Finding the pressure that gives LaClO (P4/nmm) a chosen band gap

At which pressure does the band gap of LaClO (P4/nmm) reach 3.84 eV, within 0.01 eV? This section answers the question with PBEsol calculations in VASP 6.6.1. Keep in mind that the settings are fixed in advance. Only 0, 1.5, 3 and 4.5 GPa can be used.

The search begins with a run at 0 GPa, which gives 3.96 eV.

The first run was made at an extreme setting, and the result was above the target. This leaves settings on one side only. We therefore try 1.5 GPa next and obtain 3.90 eV.

A linear estimate from the last two runs puts the target near 3.0 GPa. The nearest setting we can use is 3 GPa. It gives 3.84 eV.

This is within the tolerance, so the search ends after three runs.